# Finding the biaxial strain in the (001) plane that gives GaInAs2 (P-4m2) a chosen volume per atom

Which biaxial strain in the (001) plane gives GaInAs2 (P-4m2) a volume per atom of 25.168 Å³ within 0.040 Å³? Runs with PET-MAD-S 1.6 in UPET answer this. Only the settings -1.5, -0.75, 0, +0.75 and +1.5 % are available for runs.

At 0 % the value is 25.568 Å³.
As stretching a crystal usually gives it more volume, a value that is too high points to −1.5 %. That run gives 25.177 Å³.
That matches 25.168 Å³ within tolerance, and the search stops here, after two runs.